From a set of 13 crystals of space group P2/m, a crystal with a volume per atom of 21.4 Å³ (tolerance 0.7 Å³) is sought. The calculations are carried out with r2SCAN in VASP, for one candidate at a time.

The following table lists the candidates together with their mean atomic mass, which is already known.

\begin{tabular}{lr}
\hline
candidate & mean atomic mass (u) \\
\hline
Pd5PtSn8 & 119.8 \\
TiAl & 37.4 \\
Zr3SiO8 & 35.8 \\
TiTa2NbN4 & 69.8 \\
HfTaC2 & 95.9 \\
TaNbW2 & 160.4 \\
HfTiW2O8 & 60.2 \\
LuScIn2N4 & 63.2 \\
NbW3Si8 & 72.4 \\
Ta2Pd5Ir5 & 154.6 \\
Ti3TaNb2C6 & 48.5 \\
SnPb5Se6 & 135.7 \\
MgSn2PbTe4 & 122.4 \\
\hline
\end{tabular}

In earlier results for crystals of space group P2/m, those with a higher mean atomic mass have, for the most part, a larger volume per atom. The selection of candidates takes this into account.

For the first candidate, MgSn2PbTe4, the calculation yields 31.7 Å³.

Too high, so HfTiW2O8 is tried next, with a lower mean atomic mass of 60.2 u. Its result is 11.4 Å³.

A straight line through the last two results puts the target at a mean atomic mass of about 90.8 u. Among the remaining candidates, HfTaC2 comes nearest, with 95.9 u, and it gives 11.7 Å³.

Too low. The search turns to Pd5PtSn8, whose mean atomic mass of 119.8 u is higher, and finds 21.2 Å³.

With this result inside the tolerance, the crystal sought has been found after four runs.